This section determines, by PBE calculations in VASP, the strain along [001] under uniaxial stress that brings the uniaxial stress of MgCdSn2Se4 (Cmmm) to −0.44 GPa with a tolerance of 0.09 GPa. Calculations can be run only at the following settings: -1.6, -0.8, +0.8 and +1.6 %.

Starting at +1.6 % yields 0.91 GPa. It is known that more stretching needs more tensile stress. With the present value too high, the search therefore moves to −0.8 %, which returns −0.47 GPa. That lies within tolerance of the target of −0.44 GPa, and the search stops after two runs. Interpolation between the results puts the setting for exactly −0.44 GPa at approximately −0.748 %.